Below, 12 crystals that contain tin are examined one at a time until one has a bulk modulus within 4 GPa of 116 GPa. Each bulk modulus is calculated with MACE-MPA-0 in MACE 0.3.16. For each candidate, the mean nearest-neighbour distance from earlier calculations is as follows.

| candidate | mean nearest-neighbour distance (Å) |
|---|---|
| Si6GeSn2C3 (Cm) | 2.0666 |
| Si4Sn5C3 (Cm) | 2.0841 |
| KScSn2O6 (Amm2) | 2.1111 |
| Zr2NiPtSn2 (R3m) | 2.6645 |
| Au3PdSn4 (P-3m1) | 2.8133 |
| VWSn2S8 (C2/m) | 2.4444 |
| CuSnO2 (Pm) | 2.0465 |
| GeSn (zinc blende) | 2.6447 |
| SiGe3Sn6 (R3m) | 2.6556 |
| Si4GeSnC4 (Imm2) | 1.9894 |
| InAgSn2 (P-6m2) | 2.9374 |
| Si2SnC3 (P3m1) | 1.9327 |

We rely on a trend seen in earlier results for crystals that contain tin. Those with a larger mean nearest-neighbour distance mostly have a lower bulk modulus.

We start with Si2SnC3. Its bulk modulus is 171 GPa.

The result lies above the target, so the search moves to a larger mean nearest-neighbour distance. VWSn2S8, at 2.4444 Å, gives 38 GPa.

From a linear estimate based on the last two results, the target should lie at a mean nearest-neighbour distance of roughly 2.1443 Å. We take KScSn2O6, whose mean nearest-neighbour distance of 2.1111 Å is nearest, and get 118 GPa.

The search therefore ends with this crystal.